The task is to find the thickness of a film with (11-20) faces at which WSiN2 (P3m1) has a surface energy of 1.91 J/m², within 0.02 J/m². The calculations use PBE in VASP. Results can be obtained at 4.3, 5.8, 7.2 and 8.7 Å only.

A first calculation at 4.3 Å yields 2.10 J/m². At the extreme setting of the first run, the value is too high. This leaves settings on one side only. The search moves to 7.2 Å. It gives 1.88 J/m². The target is bracketed by the runs at 4.3 Å and 7.2 Å. A run in between, at 5.8 Å, gives 1.92 J/m². This is within the tolerance. The search ends.